Finding the share of Zn replaced by Mg that gives Zn6Al3GaO12 (Cm) a chosen longitudinal speed of sound

The aim is to find the share of Zn replaced by Mg at which Zn6Al3GaO12 (Cm) has a longitudinal speed of sound of 7.686 km/s, to within 0.050 km/s. Each trial setting is calculated with MACE-MPA-0 using MACE 0.3.16. Runs are available at 16.7, 50, 83.3 and 100 % and at no other settings.

The first run, at 16.7 %, gives 6.951 km/s. With the starting setting at the edge of what is available and its result below the target, the search can only proceed in one direction. It moves to 83.3 %, where the calculation returns 7.704 km/s. This is within the tolerance, so the search is complete.